Among 9 films that contain selenium, we search for an ionisation energy of 5.87 eV, with a tolerance of 0.05 eV. The ionisation energy is calculated for one candidate after another, with PBE in the unnamed code.

For each candidate, the band gap is already known from earlier calculations. The table shows these values.

| candidate | crystal structure | film | band gap (eV) |
|---|---|---|---|
| CdHgTeSe(11-20) | P3m1 | 4.5 Å | 1.8 |
| K2Au2GeSe4(010) | – | 10 Å, Se at the surface | 1.5 |
| CdHg2Te2Se(11-20) | P3m1 | 4.6 Å | 1.5 |
| Zn2Hg2TeSe2S(11-20) | R3m | 6.4 Å | 1.1 |
| La4Se3N2(100) | Pnnm | 10.8 Å | 0.9 |
| BiSeCl(010) | Pnma | 4.2 Å | 2.3 |
| InAgSe2(110) | I-42d | 6.6 Å | 1.3 |
| CdPbSeS(11-20) | R3m | 10.6 Å | 1.6 |
| Sc2SeC(11-20) | R3m | 5.7 Å | 0.7 |

The choice was guided by earlier results for films that contain selenium. In that group, those with a larger band gap mostly have a higher ionisation energy.

The search begins with InAgSe2(110). Its ionisation energy is 5.65 eV. Since the result is too low, we look for a larger band gap. K2Au2GeSe4(010) has 1.5 eV. Its result is 5.09 eV. For K2Au2GeSe4(010), the result went the wrong way. The rule of thumb does not hold here. The band gap alone does not decide the result. The search goes on. Since the result is too low, we look for a larger band gap. CdHgTeSe(11-20) has 1.8 eV. Its result is 5.50 eV. The value is too low, so the next crystal needs a larger band gap. We try BiSeCl(010) (2.3 eV) and get 5.84 eV. This is within the tolerance. So this crystal is the one, found after four runs.